Which of 9 crystals of space group Pc has an effective hole mass of 0.165 mₑ (tolerance 0.020 mₑ)? Candidates are evaluated sequentially with PBEsol in GPAW. For each candidate, the band gap is available from earlier calculations and is given in the table below.

| candidate | band gap (eV) |
|---|---|
| Li2AlGaSe4 | 2.349 |
| Li2AlGaTe4 | 1.772 |
| HfTiS4 | 0.442 |
| AlGaAg2Te4 | 0.559 |
| AlGaInAs3 | 0.465 |
| Li2MgSnS4 | 2.475 |
| AlGaCu2Te4 | 0.532 |
| GeSeS | 1.716 |
| ZrSnO4 | 3.051 |

Earlier results for crystals of space group Pc show that a larger band gap mostly accompanies a larger effective hole mass. This trend guides the choice of candidates.

1. The first candidate, Li2AlGaSe4, gives an effective hole mass of 0.480 mₑ.
2. The next candidate, Li2AlGaTe4, has a smaller band gap of 1.772 eV, chosen because the last result was too high. Its result is 0.369 mₑ.
3. A straight line through the last two results places the target at a band gap of about 0.712 eV. The closest remaining candidate is AlGaAg2Te4 (0.559 eV), which gives 0.152 mₑ.

The crystal therefore matches the target of 0.165 mₑ within tolerance, after three runs.